Which of the crystals that contain aluminium has the wanted elastic constant C13

Which of these 11 crystals that contain aluminium has an elastic constant C13 of 73 GPa, within 5 GPa? The elastic constant C13 is calculated with PET-OMAD-S in UPET, one candidate at a time. Here are the candidates together with their volume per atom, as found in earlier calculations.

```
candidate   structure  volume per atom (Å³)
Al2GaN3        I4/mmm                  8.68
Al4P2S3         P-6m2                 18.55
Al3Cu3Ir2        P3m1                 14.14
AlGaBi2        P4/mmm                 24.82
Al4SbAs3        I-42m                 24.34
NbAl10W           R-3                 15.52
Al2BAsP2        I-4m2                 17.89
TiAlN2          P-4m2                 11.25
Al5SbAs2P2      I-4m2                 22.96
Al4InSb5          R3m                 30.15
Al2GaP2N        I-4m2                 16.33
```

For crystals that contain aluminium, earlier results point to a simple pattern: the volume per atom and the elastic constant C13 tend to move in opposite directions. A larger volume per atom mostly means a lower elastic constant C13, and the choice follows from that.

A first calculation for Al5SbAs2P2 yields an elastic constant C13 of 54 GPa.

Since the result is below the target, a crystal with a smaller volume per atom comes next. Al4P2S3, at 18.55 Å³, gives 31 GPa.

The result for Al4P2S3 moved away from the target, against the rule of thumb, so the volume per atom is not all that counts. The search goes on. To bring the value up, a crystal with a smaller volume per atom is needed. Al3Cu3Ir2, with a volume per atom of 14.14 Å³, gives 138 GPa.

A straight line through the last two results puts the target at a volume per atom of about 16.82 Å³. Of the candidates left, Al2GaP2N comes nearest, at 16.33 Å³, and gives 83 GPa.

The last two results, joined by a straight line, suggest a volume per atom of about 16.73 Å³. Next is therefore Al2BAsP2, at 17.89 Å³, the nearest remaining candidate, giving 71 GPa.

That matches 73 GPa within the tolerance, so this crystal is the one sought, found after five runs.